The task is to find the pressure that gives AuPdSn8 (C222) a lattice parameter b of 11.28 Å within 0.03 Å. Each run is a PET-MAD-S 1.6 calculation in UPET 0.3.1. Calculations can only be done at 0, 2, 4 and 8 GPa.

Starting at 2 GPa, the result is 11.63 Å.

So far the value is too high. The next setting follows from the fact that pressure usually shortens the lattice parameters, which points to 8 GPa. Its result is 11.29 Å.

With this result inside the tolerance, the search is complete after two runs.